# Selecting from crystals of space group P-4m2 by minimum direct gap

Which of 9 crystals of space group P-4m2 has a minimum direct gap of 0.608 eV, within 0.050 eV? We calculate the minimum direct gap with PBEsol in VASP 6.6.1, one candidate at a time.

The table lists the formation energy of every candidate, taken from earlier calculations.

\begin{tabular}{lr}
\hline
candidate & formation energy (eV/atom) \\
\hline
Al2SbAs & -0.2379 \\
LiAl3As2Se2 & -0.7314 \\
NbBiO4 & -1.9928 \\
ZnCd2HgS4 & -0.5408 \\
AlGa7Sb8 & -0.1172 \\
InBN2 & -0.1121 \\
YTaO4 & -3.1727 \\
AlAgSe2 & -0.5410 \\
Al2Ga3InP6 & -0.4114 \\
\hline
\end{tabular}

For crystals of space group P-4m2, earlier results link a higher formation energy to a smaller minimum direct gap in most cases. The search uses this to pick candidates.

The first calculation treats ZnCd2HgS4 and yields 0.663 eV. That is too high, so the next candidate has a higher formation energy: Al2Ga3InP6, at −0.4114 eV/atom. It gives 1.327 eV. The result for Al2Ga3InP6 moves away from the target, against the rule of thumb, so the formation energy does not decide everything. Since the value is too high, we choose AlGa7Sb8, whose formation energy is higher at −0.1172 eV/atom. Its result is 0.149 eV. A linear estimate points to a formation energy of roughly −0.2318 eV/atom. The closest remaining candidate is Al2SbAs, with −0.2379 eV/atom. It yields 0.619 eV. This crystal is the one the search looks for, and the search ends after four runs.